Biaxial strain in the (001) plane needed to reach a target strain normal to the plane in SiGe2Sn3 (Imm2)

At which biaxial strain in the (001) plane does the strain normal to the plane of SiGe2Sn3 (Imm2) reach -1.91 %, within 0.20 %? This is answered here by calculations with PBEsol in GPAW. Keep in mind that runs exist only for -2, -1, +1 and +2 %, so the answer must be one of these settings.

The search starts at +1 %, and the value there is -0.96 %. Because a crystal that is stretched in a plane usually gets thinner across it, a result that is too high tells us which side to search on. The next run uses +2 % and gives -1.93 %. Since this lies within the tolerance, the search is finished.